## Tuning SnTe (Cmcm) to a chosen volume per atom by varying the strain along [100] under uniaxial stress

This search asks which strain along [100] under uniaxial stress gives SnTe (Cmcm) a volume per atom of 31.72 Å³, within 0.01 Å³. The calculations are done with rev-vdW-DF2 in VASP. Runs can be done at -1.5, -1, -0.5 and 0 %, but not at any setting in between or beyond.

The search begins at 0 %, with a result of 31.85 Å³. The value we have is too high, and we know that stretching a crystal usually gives it more volume. That points us to -0.5 %. This run gives 31.80 Å³. A straight line through the last two runs reaches the target at about -1.30 %. The nearest available setting is -1.5 %, which gives 31.72 Å³. With 31.72 Å³ at -1.5 %, the target of 31.72 Å³ is met after three runs.